## Single layers: looking for a suitable in-plane Young's modulus

Here is the search for an in-plane Young's modulus of 75 N/m, within 4 N/m, among 13 single layers. The in-plane Young's modulus was calculated for one candidate at a time, with PET-OMat-S in UPET 0.3.1. For each candidate, the mean nearest-neighbour distance is known from earlier work, and I've listed it below.

| candidate | mean nearest-neighbour distance (Å) |
|---|---|
| BiAsTeSe2 | 2.83 |
| ZrSe2 | 2.71 |
| TaFeSe4 | 2.47 |
| GeSn2Te6 | 2.88 |
| NbWS4 | 2.44 |
| PbBr2 | 3.08 |
| Mo3Se2S4 | 2.44 |
| GaInTe3 | 2.75 |
| GeSnC2 | 1.92 |
| SnBiSbSe4 | 2.91 |
| Ta3Se2S4 | 2.51 |
| ZrTe2 | 2.93 |
| ZrW2MoSe8 | 2.57 |

Earlier results for single layers show that those with a larger mean nearest-neighbour distance mostly have a lower in-plane Young's modulus, and I used that to guide the choice.

First up was GaInTe3, at 45 N/m. Being below the target, this pointed towards a smaller mean nearest-neighbour distance, so I took NbWS4 next, with a mean nearest-neighbour distance of 2.44 Å, and got 97 N/m. A linear estimate from the last two points suggests a mean nearest-neighbour distance of roughly 2.57 Å. The closest remaining candidate is ZrW2MoSe8 at 2.57 Å, which gave 72 N/m. This crystal fits the target, so no further candidates needed checking.